Calculations with PBEsol, run in the unnamed plane-wave code, were set up to find the biaxial strain in the (001) plane at which the maximum atomic spin moment of Mn3Co2Ni7 (P2/m) reached 2.66 μB, give or take 0.01 μB. Only a fixed set of settings was available for the simulations: -1.6, -0.8, 0, +0.8 and +1.6 %.

At 0 %, the starting point, the result was 2.73 μB. The first value was too high. Without knowing which way to move, we ran a second calculation at -1.6 %, which gave 2.66 μB. This result fell within the tolerance, so no further runs were needed. In all, the search took two runs.